The task: find the strain along [11-20] under uniaxial stress at which V2Sn2SeS7 (P3m1) has a transverse strain of 0.25 %, to within 0.05 %. We compute with PET-OMat-S+D3(BJ) in UPET. The set of possible settings consists of -2, -1, +1 and +2 % and nothing in between.

A first run at +1 % returns −0.26 %. The current result is too low. We use the fact that a crystal that is stretched in one direction usually shrinks across it and choose −1 % as the next setting. This run gives 0.23 %. We accept this result, since it falls within the tolerance around the target 0.25 %. The search ends after two runs.